Target: a volume per atom of 22.81 Å³ ± 0.06 Å³ for AlGa3AsP3 (Cm). Parameter varied: biaxial strain in the (001) plane. Method: GFN1-xTB, tblite 0.8.0. Only the settings -1.5, 0, +1.5 and +3 % are available for the calculations.

Run 1, at 0 %, gives 22.40 Å³.
The current result is too low. It is known that stretching a crystal usually gives it more volume, so the search moves to +1.5 %, where the value is 22.80 Å³.
With this result inside the tolerance, the search is concluded.